This search covers 10 films that contain tellurium. The goal is an electron affinity of 4.48 eV within 0.04 eV, and we calculate candidates one at a time using PBEsol in Quantum ESPRESSO 7.5.

From earlier calculations, the band gap is already known for every candidate:

```
candidate         crystal structure    film  band gap (eV)
LiAgTe(110)            half-Heusler  11.5 Å          1.085
Hg3Te2Se(100)                 I-4m2   9.1 Å          0.480
Mg2HgTe2Se(100)                Imm2   4.5 Å          1.839
MgCd4Te3Se2(100)              I-4m2   9.0 Å          1.382
Ge2SnTe2Se(010)                  Cm   8.3 Å          0.295
Pb4TeSeS2(100)                 C2/m  14.0 Å          1.079
SbTe(10-10)                   P-3m1   5.0 Å          0.259
Zn4TeS3(11-20)                 P3m1   3.9 Å          2.904
Zn3Te2Se(100)                  Imm2   6.3 Å          1.583
Zn2TeS(11-20)                   R3m   8.1 Å          1.863
```

Earlier results for films that contain tellurium show that those with a larger band gap mostly have a smaller electron affinity, which helps choose where to look next. To start, we calculate Zn3Te2Se(100) and get 3.77 eV. That is too low, so a crystal with a smaller band gap is next: Hg3Te2Se(100), whose band gap is 0.480 eV. It gives 4.51 eV. This crystal meets the requirement, which finishes the search after two runs.